You wanted to know which of the 16 crystals of space group I-4m2 that contain phosphorus has a longitudinal speed of sound of 3.3 km/s, within 0.1 km/s. Since the longitudinal speed of sound has to be calculated for one candidate at a time, I ran them one after another with SevenNet-0 in SevenNet.

For each candidate, the mean nearest-neighbour distance is known from earlier calculations. Here they are:

| candidate | mean nearest-neighbour distance (Å) |
|---|---|
| AlIn2As2P | 2.5399 |
| In5Sb3P2 | 2.7194 |
| In3Sb2P | 2.7443 |
| AlGa2P3 | 2.3830 |
| Al3As2P | 2.4340 |
| Ga2CuPSe2 | 2.4045 |
| AlGa2PN2 | 2.0421 |
| In5As2P3 | 2.5978 |
| In2BAs2P | 2.3411 |
| Al5AsP4 | 2.3916 |
| In5Sb2P3 | 2.6589 |
| Ga5AsP4 | 2.3944 |
| In2CuPSe2 | 2.5121 |
| YScP2O8 | 1.6737 |
| LaYP2O8 | 1.7018 |
| Al2CuPSe2 | 2.4053 |

Earlier results for crystals of space group I-4m2 that contain phosphorus show that those with a larger mean nearest-neighbour distance mostly have a lower longitudinal speed of sound, and I used this to guide the choice.

The search began with LaYP2O8, at 6.3 km/s.

This was too high, which called for a larger mean nearest-neighbour distance. I chose Ga2CuPSe2 at 2.4045 Å, and the result was 4.4 km/s.

Being too high, the result pointed to a crystal with a larger mean nearest-neighbour distance. That was In5Sb2P3, at 2.6589 Å, with a result of 3.5 km/s.

The last two results, joined by a straight line, point to a mean nearest-neighbour distance of about 2.7154 Å. Among the remaining crystals In5Sb3P2 is closest, with 2.7194 Å, and it gave 3.3 km/s.

This is therefore the crystal the search was meant to find, reached after four runs.